# Setting the maximum zone-centre phonon frequency without LO shift of B3PN2 (Imm2) by adjustment of the biaxial strain in the (100) plane

For B3PN2 (Imm2), the aim is a maximum zone-centre phonon frequency without LO shift of 963.39 cm⁻¹, within 6.00 cm⁻¹, and the quantity to be varied is the biaxial strain in the (100) plane. The calculations were carried out at the r2SCAN level in VASP. Calculations are, however, available only at 0, +1.2, +2.4 and +3.6 %, so the answer must be drawn from these settings alone.

A first calculation at 0 % produces 1012.12 cm⁻¹.

+2.4 % is taken next, because the first run, made at the outermost setting, returned a value that was too high and so left only one direction open. The value at +2.4 % is 951.34 cm⁻¹.

With the target enclosed by the runs at 0 % and +2.4 %, the calculation is repeated at +1.2 %, which gives 980.32 cm⁻¹.

Between the neighbouring settings +1.2 % and +2.4 % the result passes through the target of 963.39 cm⁻¹, but neither setting brings it within the tolerance. The nearest result is that of +2.4 %, namely 951.34 cm⁻¹. Interpolating linearly, the target would be reached at approximately +1.9 %.